Goal: find which of 10 crystals of space group Amm2 that contain selenium has a volume per atom of 27.51 Å³, within 0.40 Å³. Candidates are calculated one at a time with LDA in SIESTA. Known mean atomic masses of the candidates:

| candidate | mean atomic mass (u) |
|---|---|
| NbSe2F | 67.5 |
| Mg2Cd2TeSeS2 | 68.0 |
| Mg7PbTe2Se6 | 69.1 |
| Ge2SeS | 64.1 |
| CdPb5Se2S4 | 119.5 |
| Sn2SeS | 87.1 |
| HgPb3Te3Se | 160.5 |
| MgZn3Se2S2 | 55.3 |
| Cd2Pb2TeSeS2 | 113.7 |
| MgPb5Se2S4 | 112.2 |

In earlier results for crystals of space group Amm2 that contain selenium, the volume per atom is mostly larger where the mean atomic mass is higher. This is used to pick candidates.

The first calculation, for Mg7PbTe2Se6, gives 28.79 Å³.

This is too high, so next is a crystal with a lower mean atomic mass: MgZn3Se2S2, with 55.3 u. It gives 20.96 Å³.

A straight line through the last two results puts the target at a mean atomic mass of about 66.8 u. Of the remaining candidates, NbSe2F comes nearest (67.5 u) and gives 25.34 Å³.

Linear estimate from the last two results: mean atomic mass about 73.5 u. Nearest remaining: Mg2Cd2TeSeS2, with 68.0 u, giving 26.24 Å³.

With all four runs done, the search has not reached its target of 27.51 Å³. The mean atomic mass sought should fall between 68.0 u and 69.1 u, as the results and the search rule indicate, but the untried candidates all lie outside that range. The closest value, 26.24 Å³, belongs to Mg2Cd2TeSeS2.